Aim: find the biaxial strain in the (10-10) plane at which MgZnO2 (P3m1) has a maximum zone-centre phonon frequency without LO shift of 688.79 cm⁻¹, within 2.00 cm⁻¹. Calculations with r2SCAN in the unnamed plane-wave code. Runs can be set up at -3, -2, -1 and 0 %. Intermediate settings are not possible.

Run 1, at -1 %, gives 677.70 cm⁻¹.

The value is below the target, and the direction is not yet known. Second run at 0 % gives 668.64 cm⁻¹.

Straight-line estimate: -2.2 %. Next run at the nearest available setting, -2 %. Result 687.74 cm⁻¹.

That meets the target 688.79 cm⁻¹ within tolerance. Search stopped after three runs.